The task is to find, among 10 films that contain arsenic, a crystal whose electron affinity is 4.53 eV within 0.04 eV. Each candidate is calculated in turn with PBE+D3, using CP2K. The geometries are those obtained by relaxing each crystal with PBE. From earlier calculations, the candidates have the following band gaps:

```
candidate             crystal structure                     film  band gap (eV)
CaCd2As2(11-20)                   P-3m1                    4.5 Å           1.08
Al5As4P(11-20)                      R3m                    8.0 Å           1.23
ZnSiAsP(11-20)                      R3m                    3.9 Å           0.50
CuAgAs2S2(100)                   Pmn2_1                    3.9 Å           0.35
CaZn2As2(11-20)                   P-3m1                    4.2 Å           1.53
Ga2AsP(11-20)                       R3m                    8.0 Å           1.20
GaIn4As3P2(100)                    Imm2                    4.2 Å           1.31
GaInAsP(010)                         Cm                    8.2 Å           1.31
Al2Ga3As3P2(11-20)                  R3m                    4.0 Å           1.86
Al5Ga5In5Sb6As9(010)                  –  10 Å, Sb at the surface           0.28
```

For films that contain arsenic, earlier results link band gap and electron affinity: where the band gap is larger, the electron affinity is mostly smaller. This trend guides the choice. The first candidate is GaIn4As3P2(100), with an electron affinity of 3.91 eV. This is too low, so the next candidate has a smaller band gap: ZnSiAsP(11-20), at 0.50 eV. It gives 4.42 eV. Joining the last two results by a straight line gives a band gap of about 0.33 eV. Among those left, CuAgAs2S2(100), at 0.35 eV, is nearest. Its result is 4.80 eV. Outcome of the search: no crystal found. The guiding rule, applied to the data collected, narrows the band gap of the wanted crystal to the range from 0.35 eV to 0.50 eV. No candidate left untried has a band gap inside it. Closest so far: ZnSiAsP(11-20), at 4.42 eV.